Target work function of In (bcc): scan over thickness of a film with (001) faces

The question was at which thickness of a film with (001) faces the work function of In (bcc) would come to 4.21 eV, with a tolerance of 0.01 eV. Calculations with PBEsol in ABINIT 10.8.3 were used to answer it. Runs could be carried out only at 5.6, 7.4, 9.3 and 11.2 Å.

The first run, at 11.2 Å, gave 3.92 eV. The first result, obtained at the end of the available range, was too low. Only one direction was left to search, and 9.3 Å was tried next. It gave 3.95 eV. That moved toward the target without reaching it, and we continued to 5.6 Å, which gave 4.21 eV. That result was close enough to 4.21 eV, so the search stopped after three runs.